The problem is to find the pressure at which the lattice parameter c of CaGa2P2 (P6_3/mmc) reaches 16.0139 Å, within 0.0200 Å. Calculations with PET-OMAD-S in UPET 0.3.1 are used to answer it. Only the settings 0, 1, 2 and 3 GPa may be used for runs. Intermediate values are not accessible.

Starting at 2 GPa, we obtain 16.0492 Å.
Because pressure usually shortens the lattice parameters, a result that is too high tells us on which side of the current setting to look. The next run uses 3 GPa and yields 15.9714 Å.
No available setting meets the target of 16.0139 Å. It lies between the results for the neighbouring settings 2 GPa and 3 GPa, but both fall outside the tolerance. The nearest result is that for 2 GPa, namely 16.0492 Å, and linear interpolation places the target at about 2.5 GPa.